We look for the pressure at which the change in volume per atom of Al2BN3 (P3m1) reaches -2.55 % within 0.20 %, and answer this with PET-OMAD-S calculations in UPET 0.3.1. Only the settings 3, 6, 9 and 12 GPa are open to calculation.

A first calculation at 3 GPa gives -1.28 %. A first result above the target at the outermost setting leaves only one direction open. The search therefore turns to 9 GPa and finds -3.63 %. Drawing a straight line through the last two results, we expect the target at about 6.2 GPa. The nearest setting, 6 GPa, yields -2.49 %. This lies within the tolerance of the target, so the search ends.